## Looking through films with (110) faces that contain gold for a wanted work function

Aim: among 12 films with (110) faces that contain gold, find one with a work function of 4.73 eV (tolerance 0.05 eV). Each candidate is calculated in turn with PBE, using VASP 6.6.1. Previously calculated mean nearest-neighbour distance per candidate:

| candidate | crystal structure | film | mean nearest-neighbour distance (Å) |
|---|---|---|---|
| NiAu(110) | P4/mmm | 4.2 Å | 2.6008 |
| InAuPdPt(110) | Pmm2 | 9.5 Å | 2.7964 |
| MgAu(110) | CsCl type | 14.0 Å | 2.8355 |
| CdAuSb(110) | half-Heusler | 11.8 Å | 2.8435 |
| Al2Au(110) | antifluorite | 10.7 Å | 2.6109 |
| LaAu2Sn(110) | Heusler | 10.3 Å | 3.0002 |
| InAuSn(110) | – | 9 Å, In at the surface | 2.8583 |
| ScAuGe(110) | half-Heusler | 6.7 Å | 2.7064 |
| AgAu(110) | P4/mmm | 6.2 Å | 2.8867 |
| TiCoAuMo(110) | P4mm | 4.5 Å | 2.4777 |
| Zn2CoAu(110) | P4/mmm | 6.6 Å | 2.5642 |
| YAu(110) | CsCl type | 7.6 Å | 3.0390 |

Earlier results for films with (110) faces that contain gold show that those with a larger mean nearest-neighbour distance mostly have a smaller work function. Used this to choose the next candidate.

For LaAu2Sn(110), taken first, the calculated work function is 3.63 eV.

Result below target. Next candidate Al2Au(110), whose mean nearest-neighbour distance of 2.6109 Å is smaller. It gives 4.61 eV.

Linear estimate from the last two results: target near a mean nearest-neighbour distance of 2.5632 Å. Closest remaining candidate is Zn2CoAu(110) (2.5642 Å). Result: 4.75 eV.

Match found: this is the crystal that was looked for. Search closed.